## Reaching a set mean nearest-neighbour distance in Mg2SiGeN4 (P2_1) by changing the biaxial strain in the (010) plane

For Mg2SiGeN4 (P2_1), which biaxial strain in the (010) plane brings the mean nearest-neighbour distance to 1.8565 Å, within 0.0008 Å? We calculate it with PET-OMAD-S, using UPET 0.3.1. The available runs are at -1, -0.5, 0, +0.5 and +1 % only.

Run one, at 0 %: 1.8539 Å. We are too low at the moment. We know that stretching a crystal usually moves its atoms apart. That points to +0.5 %, which gives 1.8580 Å. Between 0 % and +0.5 %, which are neighbours, the result passes through 1.8565 Å. Still, neither run is within the tolerance. We report +0.5 % as the closest, at 1.8580 Å. A straight line between the two points gives about +0.32 % for the target.